**Pressure needed for a target change in volume per atom of Zn2Hg2TeSe3 (Pm)**

The question is at which pressure the change in volume per atom of Zn2Hg2TeSe3 (Pm) comes to -3.8 %, within 0.7 %. The runs use PBEsol in the unnamed plane-wave code. The available settings are 2, 4, 6 and 8 GPa. No other setting can be run.

At 4 GPa, the first run gives -6.5 %. The value is too low. One run does not show the direction. A second run at 2 GPa gives -3.5 %. The result is close enough to the target. No further run is needed. Exactly -3.8 % lies at about 2.20 GPa, interpolated between the runs.